This entry follows a search through 13 crystals of three elements for a density of 4.673 g/cm³, within 0.300 g/cm³. Each candidate is calculated in turn with PBE, using SIESTA.

The mean atomic mass is already known for every candidate and is listed below.

| candidate | structure | mean atomic mass (u) |
|---|---|---|
| In4SbP3 | R3m | 84.2 |
| TiNbSi4 | Amm2 | 42.2 |
| In8Sb3As5 | Pm | 103.7 |
| Pd3AsP | Pmm2 | 85.0 |
| FePdIr6 | P4/mmm | 164.4 |
| TiRu2W | P4/mmm | 108.5 |
| YFeCu | Imma | 69.4 |
| Si3Ge3N8 | P-6 | 29.6 |
| GaTlF4 | I-4m2 | 58.3 |
| AlBiO3 | R3c | 56.8 |
| BaAu4P2 | R-3m | 141.0 |
| ScNbGa2 | P4/mmm | 69.3 |
| CaVO3 | cubic perovskite | 27.8 |

For crystals of three elements, earlier results point to a rule: a higher mean atomic mass usually means a higher density. That guides the choice of candidates. A first calculation for CaVO3 gives a density of 4.192 g/cm³. That is too low, so next comes a crystal with a higher mean atomic mass: Si3Ge3N8, at 29.6 u. It gives 4.168 g/cm³. Si3Ge3N8 didn't behave as the rule of thumb suggests, and the result drifted from the target. Other factors besides the mean atomic mass matter here, and we keep going. Since that is too low, we pick TiNbSi4, whose mean atomic mass is higher at 42.2 u. Its result is 4.747 g/cm³. This crystal is the one we were after, and the search ends.